# The mean nearest-neighbour distance of B13N2 (R-3m) as a function of pressure

Using PET-MAD-S 1.6 in UPET, I searched for the pressure that brings the mean nearest-neighbour distance of B13N2 (R-3m) to 1.584 Å, within 0.002 Å. The settings are limited to 0, 4, 8 and 16 GPa, so any run has to use one of them.

I began with a run at 0 GPa and got 1.596 Å. The current value is too high. Pressure usually brings the atoms closer together, so I chose 8 GPa as the next setting. It gave 1.573 Å. A linear estimate from the last two runs points to about 4.2 GPa. I used 4 GPa, the closest available setting, and it gave 1.583 Å. Since this lies within the tolerance, no further runs were needed. The search took three runs in total.

I collect all the runs from this section in the following table, in the order in which they were made.

| pressure (GPa) | mean nearest-neighbour distance (Å) |
|---|---|
| 0 | 1.596 |
| 8 | 1.573 |
| 4 | 1.583 |